## Al2AsP (Pmn2_1): the share of Al replaced by Ga required for a prescribed lattice parameter b

The aim was to find the share of Al replaced by Ga that brings the lattice parameter b of Al2AsP (Pmn2_1) to 8.003 Å, within a tolerance of 0.007 Å, on the basis of GFN1-xTB calculations carried out in tblite 0.8.0. Runs can be carried out only at 0, 25, 50 and 75 %, with no intermediate settings.

At 0 %, the initial run returns 7.854 Å. With the first run placed at one end of the range of settings and its result too low, all remaining candidates lie on a single side. Among them, 50 % comes next, and it gives 7.956 Å. According to a linear estimate from the last two runs, the target is reached at about 73 %. At 75 %, the closest available setting, we find 8.001 Å. This agrees with the target of 8.003 Å within the tolerance, and the search therefore ends here.